### Finding the pressure that gives ScGe2SbTe5 (P3m1) a chosen minimum direct gap

At which pressure does the minimum direct gap of ScGe2SbTe5 (P3m1) come to 0.32 eV, within 0.01 eV? I used SCAN calculations in GPAW to find out. I had relaxed the crystal structures with rev-vdW-DF2 before these calculations. My runs can be set up at 0, 0.5, 1 and 2 GPa and nowhere else.

I started at 0 GPa, which gives 0.36 eV. My first run used a setting at one end of the range, and its value came out too high. That leaves only the settings on one side, so I ran 1 GPa next. It gives 0.29 eV. A straight line through the two latest runs points to about 0.57 GPa. The nearest available setting is 0.5 GPa, where I obtained 0.32 eV. This is within the tolerance, so I ended the search here.

For reference, I give every run in the table below, in the order of calculation.

```
pressure (GPa)  minimum direct gap (eV)
0                                  0.36
1                                  0.29
0.5                                0.32
```